Out of 13 crystals that contain gallium, which one has a band gap of 2.646 eV within 0.100 eV? Candidates are calculated one at a time with vdW-DF-C09 in SIESTA 5.4.2 to answer this. Before these calculations, all structures had been relaxed with PBEsol.

The mean atomic mass is already known for every candidate and is listed below.

| candidate | structure | mean atomic mass (u) |
|---|---|---|
| Al5GaAs6 | P31m | 54.51 |
| GaIn2Sb3 | Cmcm | 110.77 |
| GaInO3 | Cm | 46.51 |
| GaInO3 | R-3 | 46.51 |
| AlGaB2N4 | R3m | 21.79 |
| GaRu3 | Fm-3m | 93.23 |
| Ti2GaC | P6_3/mmc | 44.37 |
| Al2Ga3Sb5 | Imm2 | 87.19 |
| AlGaCu2O4 | P312 | 35.97 |
| Ga3Cd5 | Pmmm | 96.40 |
| GaAlP2 | P-4m2 | 39.66 |
| Al5GaSb6 | P31m | 77.93 |
| Al7GaN8 | P4/mmm | 23.17 |

The choice of candidates is guided by earlier results for crystals that contain gallium, in which a higher mean atomic mass has mostly gone together with a smaller band gap.

The search begins with GaIn2Sb3, for which the band gap is 0.000 eV. Being too low, this calls for a candidate with a mean atomic mass that is lower. AlGaCu2O4, at 35.97 u, gives 1.502 eV. The result is too low, so a crystal whose mean atomic mass is lower comes next. That is AlGaB2N4 (21.79 u), which gives 2.693 eV. That matches the target of 2.646 eV, and the search ends after three runs.